For NiCu3 (Cmmm), the pressure is varied until the change in volume per atom reaches −0.7 %, within 0.1 %. Each value comes from AM05 in SIESTA. Runs are only possible at the settings 1.5, 3, 4.5 and 6 GPa.

A first run at 6 GPa yields −2.7 %. 3 GPa is tried next and gives −1.5 %. It was the only direction left, because the first run used an extreme setting and its value was too low. A linear estimate from the last two points puts the target near 1.0 GPa. We run at 1.5 GPa, the closest setting, and get −0.8 %. That is close enough to the target of −0.7 %, and no further runs are needed.